Dependence of the volume per atom of Al2AsN (P3m1) on share of Al replaced by In

At which share of Al replaced by In does the volume per atom of Al2AsN (P3m1) come to 16.0 Å³, within 0.3 Å³? This is determined from MACE-MPA-0 calculations carried out in MACE. Only the settings 0, 25, 50, 75 and 100 % are accessible to the calculations.

The first run, at 50 %, gives 19.2 Å³.

This is too high, and a single run does not show in which direction to move. A second run is therefore made at 25 %, giving 17.6 Å³.

The change was in the right direction but insufficient, so the next run is made further on, at 0 %. It yields 16.0 Å³.

The target, 16.0 Å³, is thus reached within the tolerance after three runs.